At which isotropic strain does the pressure of TiAl (P4/mmm) reach -7.5 GPa, within 0.5 GPa? To answer this, we ran PBE calculations in the unnamed plane-wave code. We only have calculations at -3, -2.5, -2, -1.5, -1, -0.5, +0.5, +1, +1.5, +2, +2.5 and +3 %, so those are the settings to choose from.

At -1 %, the first result is 3.6 GPa.
So far the result is too high. We know that compressing the lattice raises the pressure, so the search moves to +1 %. That run gives -3.2 GPa.
The direction was right, the distance not yet. The next run, at +1.5 %, gives -4.6 GPa.
From the last two runs, a linear estimate gives roughly +2.54 %. The next run is at +2.5 %, the nearest available, and gives -7.2 GPa.
That counts as a match for the target, and the search ends here after four runs.